For CdTe (zinc blende), find the biaxial strain in the (111) plane that gives a mean nearest-neighbour distance of 2.8464 Å, to within 0.0004 Å. You compute each setting with r2SCAN in VASP 6.6.1. Only the settings 0, +1, +2 and +3 % are available for runs.

Run one uses +1 % and returns 2.8436 Å. The current value is too low. From physics we know that stretching a crystal usually moves its atoms apart, so +3 % is the sensible next choice. It yields 2.8480 Å. The last two runs, joined by a straight line, suggest about +2.3 %. The closest available choice is +2 %, and it yields 2.8464 Å. That meets the target within the tolerance. The search ends here, after three runs.